The density of states near the Fermi level of PtIr7 (Fmm2) should come to 1.269 states/eV per atom, within 0.007 states/eV per atom. I search over the strain along [001] under uniaxial stress, with LDA in SIESTA. The geometries come from an earlier r2SCAN relaxation. I can only run the calculation at -3, -1.5, 0, +1.5 and +3 %.

Starting point +3 %. Result: 1.354 states/eV per atom. I started at one end of the available settings and the value was too high. Every remaining setting lies on one side. With +1.5 % the value is 1.310 states/eV per atom.

A straight line through the last two runs reaches the target at about +0.1 %. The nearest setting available is 0 %, which gives 1.271 states/eV per atom. This is close enough to 1.269 states/eV per atom. The search ends after three runs.